Determination of the biaxial strain in the (100) plane that yields a prescribed density in Mg2AgSn2 (I4_1/amd)

The aim is a density of 5.589 g/cm³ for Mg2AgSn2 (I4_1/amd), with a tolerance of 0.006 g/cm³. The required biaxial strain in the (100) plane is located by a series of PBEsol calculations in VASP. The settings considered here are restricted to 0, +0.75, +1.5 and +2.25 %.

An initial run is made at 0 % and results in 5.668 g/cm³.

It is known that stretching a crystal usually lowers its density. With the current value too high, the calculation was therefore repeated at +0.75 %, which yielded 5.617 g/cm³.

From a straight line through the two most recent results, the target is expected at about +1.16 %. The run is made at +1.5 %, the nearest available setting, and gives 5.585 g/cm³.

This lies within the tolerance, and the search was concluded after three runs.

All runs described above are listed in the table below in the order in which they were performed.

```json
[
  {"strain (%)": 0, "density (g/cm³)": 5.668},
  {"strain (%)": 0.75, "density (g/cm³)": 5.617},
  {"strain (%)": 1.5, "density (g/cm³)": 5.585}
]
```